Crystals that contain lutetium screened by effective hole mass

Which of 10 crystals that contain lutetium has an effective hole mass of 0.498 mₑ, within 0.080 mₑ? We calculate the effective hole mass with PBEsol in FLEUR, one candidate at a time.

From earlier calculations, each candidate has a known band gap. The table collects them.

| candidate | structure | band gap (eV) |
|---|---|---|
| RbLuTe2 | R-3m | 1.175 |
| Lu2InSbO6 | R3 | 2.209 |
| Lu2AlGaO6 | R3 | 4.379 |
| Lu2InN3 | I4/mmm | 0.398 |
| LiLu4InS8 | F-43m | 0.665 |
| LuYAl2O6 | P-3m1 | 3.490 |
| LuMgAlO4 | I4mm | 1.546 |
| LuScO3 | R3m | 2.823 |
| LaLuO3 | P-6m2 | 1.774 |
| LuYO3 | P3m1 | 4.173 |

Among crystals that contain lutetium, a larger band gap mostly goes with a larger effective hole mass, according to earlier results. That helps us pick the next candidate.

1. The first candidate is Lu2AlGaO6. Its effective hole mass comes out as 2.611 mₑ.
2. This is too high, so we go to a crystal with a smaller band gap. That is LiLu4InS8, with 0.665 eV. Its result is 0.481 mₑ.

That is close enough to 0.498 mₑ. This crystal is the one we wanted.